Which biaxial strain in the (0001) plane gives Ga8As4P3N (R3m) a volume per atom of 20.574 Å³? The tolerance is 0.030 Å³. Runs with PBEsol in the unnamed code settle this. Runs are available only at the following settings: -0.75, 0, +0.75 and +1.5 %.

At 0 % the result is 20.091 Å³. It is known that stretching a crystal usually gives it more volume. The value reached so far is too low. The next run therefore uses +1.5 %. Its result is 20.555 Å³. This is close enough to the target. No further runs are needed.